The task is to find, among 14 crystals of space group Amm2 that contain sulfur, one with a mean nearest-neighbour distance of 2.514 Å, within 0.010 Å. Candidates are calculated one after another with PET-OMat-S in UPET. The following table lists the candidates together with their known mean atomic mass.

| candidate | mean atomic mass (u) |
|---|---|
| NaLi2S3 | 22.18 |
| Mg4GaInAg2S8 | 47.12 |
| Nb6PbS16 | 55.55 |
| Na5LiS6 | 26.19 |
| TaNbS5 | 62.02 |
| Cd4Te2SeS | 101.98 |
| Al8SiCS2N4 | 23.51 |
| Hf3P2Se2S | 98.43 |
| PbSnS2 | 97.51 |
| Cd2Hg2TeSeS2 | 112.09 |
| Cd4SeS3 | 78.10 |
| Ag2HgSnSe2S2 | 94.64 |
| LiBiS2 | 70.01 |
| ZrTiPb2S6 | 74.59 |

For crystals of space group Amm2 that contain sulfur, earlier results suggest that the mean nearest-neighbour distance is mostly larger where the mean atomic mass is higher. We use this as a guide.

The search begins with LiBiS2, for which the mean nearest-neighbour distance is 2.603 Å.

The result lies above the target, so we pick Nb6PbS16, whose mean atomic mass of 55.55 u is lower. Its result is 2.391 Å.

We next take TaNbS5, whose mean atomic mass of 62.02 u is closest to the linear estimate of 63.94 u from the last two results. It gives 2.391 Å.

The outcome of this search is negative. Based on the results in hand and on the rule that steered the choice of candidates, we expected the right crystal to have a mean atomic mass somewhere between 62.02 u and 70.01 u. The remaining candidates all lie outside that range, so no further run was set up. Of the crystals computed, LiBiS2 gave the nearest value, 2.603 Å.